This search concerns Si (diamond). We want its minimum direct gap to come to 1.62 eV, within 0.02 eV, by choosing the thickness of a hydrogen-capped film with (111) faces. Each setting is calculated with PBE in SIESTA. The calculations can be done only at 6.3, 9.4, 12.6 and 15.7 Å.

The first setting tried is 6.3 Å. It yields 1.91 eV.

The first run sits at one end of the available settings. Its value is too high. Settings on one side remain to be tried. Next comes 9.4 Å, with a result of 1.70 eV.

We moved toward the target but did not reach it. We continue to 12.6 Å. This gives 1.61 eV.

The result agrees with 1.62 eV within the tolerance. The search ends after three runs.